# Screening crystals of space group C2/m that contain oxygen for a specified band gap

Exercise: which of 15 crystals of space group C2/m that contain oxygen has a band gap of 4.4 eV, within 0.2 eV? The band gap is calculated with WC in GPAW, one candidate at a time. Structures: relaxed with PBEsol before the calculations reported here. Each candidate's mean atomic mass is available from the start:

| candidate | mean atomic mass (u) |
|---|---|
| MgNb2O6 | 34.01 |
| GaInO3 | 46.51 |
| Y2Si2O7 | 31.45 |
| ScAlCu2O4 | 32.88 |
| CdBi2O6 | 69.60 |
| HfTiSn2O8 | 49.31 |
| MgSiO3 | 20.08 |
| ScInO3 | 41.55 |
| RuSnPb2O6 | 73.02 |
| MgTa2O6 | 53.58 |
| MgV2O6 | 24.69 |
| NaLiAl2O4 | 18.49 |
| La4AlCuO8 | 55.30 |
| Sr2RuSnO6 | 49.10 |
| Si3SnO8 | 27.58 |

For crystals of space group C2/m that contain oxygen, earlier results show that those with a higher mean atomic mass mostly have a smaller band gap, so the choice follows mean atomic mass.

The search begins with HfTiSn2O8, giving 2.0 eV. Too low, so the next pick has a lower mean atomic mass: Si3SnO8, 27.58 u, giving 3.1 eV. The result is below the target, so we move to a lower mean atomic mass and take NaLiAl2O4, at 18.49 u. Result: 5.5 eV. A linear estimate places the target at about 22.66 u in mean atomic mass. Of the remaining crystals, MgV2O6 (24.69 u) is nearest. Result: 2.5 eV. The last two results, on a straight line, meet the target at a mean atomic mass of about 20.76 u. Nearest among those left: MgSiO3, 20.08 u, giving 4.5 eV. The search ends here: this crystal is the one sought, after five runs.